We sought the biaxial strain in the (001) plane at which the mean nearest-neighbour distance of SiGeO4 (Cmmm) reaches 1.7962 Å, within 0.0020 Å, using PBEsol calculations in GPAW. Within this study, runs can be made at -2, -1, 0, +1 and +2 % and at no other setting.

Our initial setting of 0 % gives 1.8155 Å.

At this stage the result was too high. It is known that stretching a crystal usually moves its atoms apart, so −2 % was chosen next, giving 1.7961 Å. The result agrees with the target of 1.7962 Å within the tolerance, so the search stopped here.